For TiAl3 (I4/mmm), the mean nearest-neighbour distance is to reach 2.644 Å, within 0.002 Å. The pressure needed for this is found with LDA calculations in GPAW. Values can be obtained at 0, 1.5, 3, 4.5 and 6 GPa, but not in between.

A first run is made at 0 GPa. The result is 2.676 Å.
So far the value is too high. It is known that pressure usually brings the atoms closer together. The search therefore moves to 1.5 GPa, which gives 2.665 Å.
By a linear estimate from the last two runs, the target lies at about 4.4 GPa. The next run is at 4.5 GPa, the closest setting. It gives 2.645 Å.
This meets the target of 2.644 Å within the tolerance. The search is complete.

The table below lists all runs in the order in which they were made.

| pressure (GPa) | mean nearest-neighbour distance (Å) |
|---|---|
| 0 | 2.676 |
| 1.5 | 2.665 |
| 4.5 | 2.645 |